## Finding a crystal with the right electron affinity among films that contain aluminium

Here there are 9 films that contain aluminium, and the goal is the one whose electron affinity comes to 3.97 eV, within 0.09 eV. Each candidate is calculated separately with TPSS, using VASP. The geometries used here come from an earlier relaxation with r2SCAN.

To start with, this is the band gap of each candidate from earlier calculations:

```
candidate          crystal structure    film  band gap (eV)
Li5AlO4(010)                    Pmmn  12.8 Å          3.417
Al4GaSb5(11-20)                  R3m   8.7 Å          0.800
GaAlN2(100)                   Pca2_1  13.6 Å          2.274
AlP(110)                 zinc blende  17.4 Å          1.268
AlGa2Sb3(100)                   Imm2   8.7 Å          0.737
AlGa2SbAs2(11-20)               P3m1  10.3 Å          0.670
ScAlN2(11-20)                   P3m1  10.0 Å          2.300
AlBN2(11-20)                    P3m1   4.3 Å          2.101
Al2InSb3(010)                   Imm2  13.3 Å          0.658
```

Among earlier results for films that contain aluminium, those with a larger band gap mostly have a smaller electron affinity, so that is what guides the choice here.

First up is AlGa2SbAs2(11-20), which gives 4.19 eV. The result is too high, so a crystal with a larger band gap comes next: AlGa2Sb3(100), with a band gap of 0.737 eV. It gives 3.92 eV. That matches the target of 3.97 eV, so this is the crystal the search was after.